The task is to find, among 10 crystals of three elements, a crystal with a maximum zone-centre phonon frequency without LO shift of 260.40 cm⁻¹ within 30.00 cm⁻¹. We calculate one candidate after another with GFN1-xTB, using tblite 0.8.0. From earlier calculations, I already know the volume per atom of every candidate:

| candidate | volume per atom (Å³) |
|---|---|
| Ti2VC3 (Immm) | 9.2 |
| Si5PbN8 (Pm) | 12.3 |
| Si6SnC (R3m) | 19.8 |
| Al4As3P (I-42m) | 21.5 |
| Ga5SbAs6 (P31m) | 24.9 |
| Al5As4P (Imm2) | 21.6 |
| B7SbN8 (Amm2) | 10.5 |
| In3As2P (Imm2) | 27.5 |
| LiAg3I4 (C2/m) | 28.1 |
| GaIn3P4 (R3m) | 25.3 |

For crystals of three elements, earlier results link a larger volume per atom to a lower maximum zone-centre phonon frequency without LO shift in most cases, and this guides the choice. We start with GaIn3P4, whose maximum zone-centre phonon frequency without LO shift comes out at 361.68 cm⁻¹. To bring the result down, we look for a crystal with a larger volume per atom. In3As2P, at 27.5 Å³, gives 326.27 cm⁻¹. Since the last value is too high, the next candidate is LiAg3I4, with a larger volume per atom of 28.1 Å³. We obtain 247.70 cm⁻¹. This matches 260.40 cm⁻¹ within the tolerance, so the search ends here after three runs.